Our aim is to tune the strain along [010] under uniaxial stress until the volume per atom of NaTa3O8 (Pmmn) equals 14.152 Å³ within 0.010 Å³, with every step computed using PBEsol in VASP 6.6.1. A run is possible at each of -2.4, -1.2, 0, +1.2 and +2.4 %, and these are the only settings we can use.

The first run, at 0 %, gives 14.282 Å³. The result up to this point is too high. It is known that stretching a crystal usually gives it more volume, so the setting has to be shifted accordingly, and with -1.2 % the calculation gives 14.220 Å³. A linear estimate from the last two runs places the target at roughly -2.5 %, so the next run is at the nearest available setting, -2.4 %. It gives 14.153 Å³. This meets the target of 14.152 Å³ within the tolerance, and so the search is finished.